Biaxial strain in the (100) plane required for a given mean nearest-neighbour distance in Ga2Ru (Fddd)

The biaxial strain in the (100) plane at which Ga2Ru (Fddd) attains a mean nearest-neighbour distance of 2.542 Å, within 0.003 Å, is sought through calculations with PBEsol in the unnamed plane-wave code. The computed data cover only the settings -2, -1, 0, +1 and +2 %.

Initially, at -1 %, the value is 2.535 Å. The result is too low, and because stretching a crystal usually moves its atoms apart, the correction points toward +1 %. The run there gives 2.570 Å. With the target bracketed by -1 % and +1 %, a run at 0 % yields 2.552 Å. Between the neighbouring settings -1 % and 0 %, the result passes 2.542 Å, but neither setting comes within the tolerance. -1 % comes closest, with 2.535 Å. A linear estimate puts the target at about -0.6 %.